Finding a crystal with the wanted band gap among crystals with the cubic perovskite structure

This page records a search among 10 crystals with the cubic perovskite structure for a band gap of 4.701 eV (tolerance 0.200 eV). Calculations were done one by one with GLLB-SC in GPAW 26.7.0. Before these calculations, the structures had been relaxed with r2SCAN. The table below lists the mean atomic mass of each candidate, which was already known.

| candidate | mean atomic mass (u) |
|---|---|
| KTaO3 | 54 |
| KZnF3 | 32 |
| CsPbI3 | 144 |
| RbPbCl3 | 80 |
| BaSnO3 | 61 |
| PbZrO3 | 69 |
| CsGeI3 | 117 |
| KMgF3 | 24 |
| CsSnI3 | 126 |
| PbTiO3 | 61 |

I chose the next candidate using a trend from earlier results for crystals with the cubic perovskite structure: where the mean atomic mass is higher, the band gap is mostly smaller.

The search starts at RbPbCl3, whose band gap is 3.513 eV.

Too low. I moved to PbZrO3, whose mean atomic mass is lower at 69 u, and got 4.656 eV.

This crystal is the match, and the search is finished after two runs.